The question was which of these 11 crystals of space group C2/m that contain oxygen reaches an electronic permittivity of 3.682, give or take 0.060. I worked through them one by one with PBEsol in the unnamed code. For each candidate, the minimum direct gap is known from calculations done before:

```
candidate	minimum direct gap (eV)
Sr2Nb2O7	4.200
MgSb2O6	1.396
Al2Ga2SiO8	3.563
Ba2Nb2O7	4.379
LuNbO4	3.617
Pb2SO5	3.216
MgZn4O5	1.693
CaV2O6	2.869
CrPb2O5	1.880
Na3Y2ScO6	4.464
Mg2SiGeO6	3.632
```

Among crystals of space group C2/m that contain oxygen, a larger minimum direct gap has mostly gone with a lower electronic permittivity in earlier results. I let that steer which candidate to try. The first candidate was MgSb2O6. Its electronic permittivity is 4.203. Too high. Next I took CrPb2O5, whose minimum direct gap is larger (1.880 eV), and got 5.462. With CrPb2O5 I ended up further from the target, which the rule of thumb didn't predict. Other factors besides minimum direct gap must matter. I kept going. To bring the value down, the next candidate has a larger minimum direct gap. This is Na3Y2ScO6 at 4.464 eV, giving 3.709. So this one fits, and I did not need to look further.